At which strain along [010] under uniaxial stress does Ta2VMoP4 (Pm) attain a density of 8.730 g/cm³, to within 0.010 g/cm³? This was determined from PBE calculations performed with VASP 6.6.1. Calculations are available only at the following settings: -2, -1, 0, +1 and +2 %.

At +2 %, the calculation gives 8.528 g/cm³. It is known that stretching a crystal usually lowers its density. As the value so far was too low, the search moved to +1 %, where the result was 8.575 g/cm³.

From a linear estimate based on the last two runs, the target should be reached near -2.3 %. The run at -2 %, the nearest available setting, gives 8.726 g/cm³. The tolerance is thus satisfied, and the search terminates after three runs.

The calculations described above are listed in the following table in the order in which they were performed.

| strain (%) | density (g/cm³) |
|---|---|
| 2 | 8.528 |
| 1 | 8.575 |
| -2 | 8.726 |